### Finding the share of B replaced by Ga that gives AlB3N4 (Amm2) the wanted band gap

We look for the share of B replaced by Ga at which AlB3N4 (Amm2) has a band gap of 3.174 eV, within 0.050 eV, and run PBE calculations in GPAW to find it. Only 0, 33.3, 66.7 and 100 % are available as settings for the runs.

At 100 %, the first calculation yields 1.931 eV. Our first run sits at an extreme setting, and its value comes out too low. Only settings on one side remain, so we try 66.7 % next, which gives 2.287 eV. Since the last step helps but is too small, we go on to 0 % and obtain 3.199 eV. This meets the target of 3.174 eV within the tolerance, which ends the search after three runs. An interpolation between the runs gives about 1.8 % for exactly 3.174 eV.